**Finding the pressure that gives FeGe2 (I4/mcm) the maximum atomic spin moment we want**

The question here is at which pressure the maximum atomic spin moment of FeGe2 (I4/mcm) reaches 1.14 μB, within 0.01 μB. We'll answer it with PBEsol calculations in GPAW. The runs are limited to 0, 5, 10 and 20 GPa, with nothing in between.

Our first run is at 0 GPa, and it comes out at 1.27 μB.

Too high on the first try, and that was at the end of the range, so there is nothing further in that direction. We go to 10 GPa, which comes out at 1.14 μB. This result meets the target within the tolerance, and with two runs made, we're finished.